At which share of In replaced by Ta does the volume per atom of In (bcc) come to 17.94 Å³, within 0.09 Å³? I tried to answer this with PBEsol calculations in the unnamed code. The settings available to me were limited to 0, 37.5, 50, 87.5 and 100 %.

I began with 0 %, which gives 25.73 Å³. At the edge of the available range, the first setting gives a value above the target. The search is thus restricted to one side. Setting 37.5 % is tried next and yields 19.69 Å³. A straight line through the last two runs reaches the target at about 48 %. The nearest setting available is 50 %, and it gives 18.90 Å³. I moved the right way but fell short, so next came 100 %, which gives 17.68 Å³. Drawing a straight line through the last two results, I expect the target near 89 %. I ran the closest available setting, 87.5 %, and got 17.90 Å³. Since this is within the tolerance, there was no need for another run.